Using PBE+D3(BJ) in VASP 6.6.1, we search for the share of Br replaced by I at which the density of BeBr2 (Ibam) comes to 3.534 g/cm³, allowing a deviation of 0.040 g/cm³. The setting must come from the list 0, 25, 62.5, 75 and 100 %, as these are the only values at which a run is possible.

A first calculation at 75 % returns 4.152 g/cm³. The value exceeds the target, and one point alone gives no direction. We therefore run at 62.5 % and find 4.046 g/cm³. Drawing a straight line through the last two results, we expect the target at about 2 %. The nearest setting we can use is 0 %, which yields 3.553 g/cm³. This lies within the tolerance, and the search ends after three runs.